At which share of Bi replaced by In does the volume per atom of AuBi (NiAs type) reach 23.0 Å³, within 0.2 Å³? We answer this with calculations using r2SCAN in VASP 6.6.1. We can only run the calculations at the following settings: 0, 16.7, 50, 83.3 and 100 %. Values in between are not available.

The calculation at 0 % comes first and gives 25.7 Å³. Here is what we know so far: the first run used the end of the range, and its value is too high. The remaining settings all lie on one side of it. Trying 16.7 % next, we get 25.2 Å³. A straight line through the last two runs reaches the target at about 90 %. The nearest setting available is 83.3 %, and it gives 23.0 Å³. Good, that lies within the tolerance of the target value. The search ends here.

To sum up, this table shows each run we made, in the same order as in the text.

```
share replaced (%)  volume per atom (Å³)
0                                   25.7
16.7                                25.2
83.3                                23.0
```